## Searching crystals that contain tellurium for a given bulk modulus

This part of the data set asks which of 9 crystals that contain tellurium has a bulk modulus of 73.39 GPa, within 0.70 GPa. The bulk modulus is calculated for one candidate at a time with PET-OMAD-S in UPET.

For each candidate, the volume per atom is already known from previous calculations. These values are listed below.

| candidate | structure | volume per atom (Å³) |
|---|---|---|
| ZnSnTe2 | R-3m | 26.39 |
| YTlTeS | C2/m | 28.46 |
| Pb4TeSe3 | Pm-3m | 29.85 |
| CdAg2GeTe4 | I-42m | 31.39 |
| PdPt2Te6 | R-3 | 24.02 |
| Mo6SbTe8 | R-3 | 24.19 |
| LiCu2AgTe2 | P-3m1 | 18.75 |
| Be3Cd5Te8 | Cm | 29.14 |
| MgZnTe2 | R3m | 30.60 |

Within crystals that contain tellurium, previous results show an opposite trend between the two properties: as the volume per atom increases, the bulk modulus mostly decreases. The next candidate is chosen with this in mind.

Be3Cd5Te8 is calculated first, with a result of 44.66 GPa. That is below the target. The next candidate therefore has a smaller volume per atom: PdPt2Te6, at 24.02 Å³, which gives 73.03 GPa. It matches the target of 73.39 GPa, so the search ends here.